Sought is the crystal among 9 crystals that contain phosphorus with a minimum direct gap of 0.952 eV, within 0.070 eV. The minimum direct gap is calculated one candidate at a time with PW91 in Quantum ESPRESSO 7.5. The crystal structures were relaxed with PBEsol before these calculations.

The following table gives the mean atomic mass of each candidate, known in advance.

| candidate | mean atomic mass (u) |
|---|---|
| LaAlAsP (Pmm2) | 67.95 |
| Al4BiSbP2 (Pmm2) | 62.58 |
| Al2GaP3 (Imm2) | 36.10 |
| Al5As3P2 (Imm2) | 42.16 |
| Al2GaAs2P (Cm) | 50.75 |
| Al4Sb3P (P-43m) | 63.02 |
| Ga2AsP (R3m) | 61.34 |
| BiPO4 (Cmcm) | 50.66 |
| Al2AsP (R3m) | 39.96 |

In choosing among the candidates, use is made of the observation that, for crystals that contain phosphorus, a higher mean atomic mass mostly goes with a smaller minimum direct gap.

The first candidate is Al2GaP3, with a minimum direct gap of 1.921 eV.

The result is too high. BiPO4, whose mean atomic mass is higher at 50.66 u, follows and gives 4.155 eV.

The result for BiPO4 moved away from the target, against the rule of thumb, so the mean atomic mass is not all that counts. The search is continued. Since the value is too high, LaAlAsP is calculated next for its higher mean atomic mass of 67.95 u. The result is 0.358 eV.

A linear estimate from the last two results places the target near a mean atomic mass of 65.25 u. The closest remaining candidate, Al4Sb3P at 63.02 u, yields 0.997 eV.

The search ends with Al4Sb3P, whose value of 0.997 eV meets the target of 0.952 eV after four runs.